## Searching titanium vacancies for a chosen defect formation energy

The goal here is to find, among 8 titanium vacancies, a crystal with a defect formation energy of 1.816 eV, within 0.100 eV. Each candidate is calculated separately with PET-OMAD-S in UPET.

We start from the outward shift of the neighbours of each candidate, which earlier calculations have already provided:

```
candidate  crystal structure                                      defect  mean outward shift of neighbours (Å)
TiNbRu2              Heusler                Ti vacancy, cell of 31 atoms                                   0.0
TiPdSi2               Pmn2_1                Ti vacancy, cell of 31 atoms                                  −0.1
TiSi                    Cmmm                Ti vacancy, cell of 31 atoms                                  −0.1
TiNbCN                  C2/m                Ti vacancy, cell of 31 atoms                                   0.1
ZrTi4N5                 C2/m  Ti vacancy (site 1 of 2), cell of 29 atoms                                   0.1
Hf2Ti2C3N               R-3m                Ti vacancy, cell of 31 atoms                                   0.1
ZrTi2                 P6/mmm                Ti vacancy, cell of 35 atoms                                   0.0
TiNbAl6                 Cmmm                Ti vacancy, cell of 31 atoms                                   0.0
```

We can narrow the search with a trend seen in earlier results for titanium vacancies: those with a larger outward shift of the neighbours mostly also have a higher defect formation energy.

First, we calculate the Ti vacancy in ZrTi4N5. The result is 3.444 eV.

That is too high. Moving to a smaller outward shift of the neighbours, we take the Ti vacancy in TiNbRu2, whose outward shift of the neighbours is 0.0 Å. Its result is 1.814 eV.

Since this is close enough to 1.816 eV, we have found the crystal and stop here after two runs.